### A target mean nearest-neighbour distance and where to find it among crystals that contain cobalt

The task is to find, among 11 crystals that contain cobalt, one with a mean nearest-neighbour distance of 2.357 Å (within 0.008 Å). Candidates are calculated one by one using r2SCAN in VASP. For guidance, here is the known mean atomic mass of each candidate.

```
candidate            mean atomic mass (u)
CoAs3 (Im-3)                        70.92
CoNi2Ru2Si10 (R3m)                  43.95
HfAlCoCu (Pmm2)                     81.99
Al2CoCu (P4/mmm)                    44.11
CoW (CsCl type)                    121.39
AlCo (P2_13)                        42.96
AlInFe2Co4 (P4/nmm)                 61.15
Ti2CoPd (Pmma)                      65.27
Al4CoPtRh2 (Cmmm)                   70.97
InCo4Bi (P-6m2)                     93.26
Co2SeS (P-6m2)                      57.22
```

Among crystals that contain cobalt, a higher mean atomic mass has mostly gone with a larger mean nearest-neighbour distance in earlier results. That guides the choice here.

First up is CoW, with a mean nearest-neighbour distance of 2.598 Å. The last result sits above the target. Next comes Co2SeS, with its lower mean atomic mass of 57.22 u, and it gives 2.356 Å. That fits the target of 2.357 Å. The crystal is found after two runs.